# Choosing the biaxial strain in the (001) plane for a desired mean nearest-neighbour distance in Li2PbAsN (P4/mmm)

The aim of this search is to find the biaxial strain in the (001) plane at which the mean nearest-neighbour distance of Li2PbAsN (P4/mmm) reaches 2.323 Å, within 0.002 Å. The question is answered with optB88-vdW calculations in SIESTA. Only the settings -1, -0.5, 0, +0.5 and +1 % are available for the runs.

Starting at 0 %, the calculation returns 2.338 Å. Stretching a crystal usually moves its atoms apart, as is known from physics. With the current value too high, this fixes the side on which the next setting lies, and -1 % was therefore run. Its result was 2.322 Å. The value now agrees with the target of 2.323 Å within the tolerance, and the search is complete after two runs. An interpolation between the calculated points suggests that the value of 2.323 Å itself corresponds to about -0.938 %.